The question here is at which biaxial strain in its plane the ionisation energy of Sb2Te3 (single layer) comes to 4.5 eV, to within 0.1 eV. Calculations with PBE+D3(BJ) in Quantum ESPRESSO 7.5 are used to find it. Keep in mind that runs are possible at -3, -1.5, 0, +1.5 and +3 % and at no other settings.

We start with 0 % and obtain 4.9 eV.

This is too high, and a single run does not tell us which way to go, so we make a second run at +1.5 %. It gives 5.0 eV.

That took us further from the target, so we try -3 % instead, on the other side, and obtain 4.5 eV.

This is within the tolerance, so the search ends here.